We're looking among 13 crystals that contain zinc for one with an effective electron mass of 0.06 mₑ, to within 0.01 mₑ. We work through them one by one, using PBE in ABINIT 10.8.3. For each candidate, the minimum direct gap is already known from earlier calculations, as shown in the table.

| candidate | structure | minimum direct gap (eV) |
|---|---|---|
| Zn3Te2S | I-4m2 | 0.96 |
| ZnPbS2 | P-4m2 | 1.59 |
| RbZnF3 | cubic perovskite | 4.90 |
| ZnCO3 | R-3c | 4.62 |
| NaZnF3 | cubic perovskite | 5.23 |
| MgZnCdO3 | Imm2 | 0.81 |
| ZnS | P6_3mc | 2.03 |
| ScZnInO4 | R3m | 1.75 |
| ZnCdTe2 | P-4m2 | 0.71 |
| MgZn5Cd2Se8 | P3m1 | 0.87 |
| ZnBeSe2 | I-42d | 2.42 |
| Zn3PbTe2Se2 | Pm | 1.01 |
| MgZnSe2 | P3m1 | 1.57 |

Looking at earlier results for crystals that contain zinc, we see that a larger minimum direct gap usually comes with a larger effective electron mass. That tells us where to look.

1. We begin with MgZn5Cd2Se8 and get an effective electron mass of 0.09 mₑ.
2. The value being too high, the search turns to ZnCdTe2, which has a smaller minimum direct gap (0.71 eV). Its calculated value is 0.06 mₑ.

That does it: ZnCdTe2 gives 0.06 mₑ, which meets the target of 0.06 mₑ after two runs.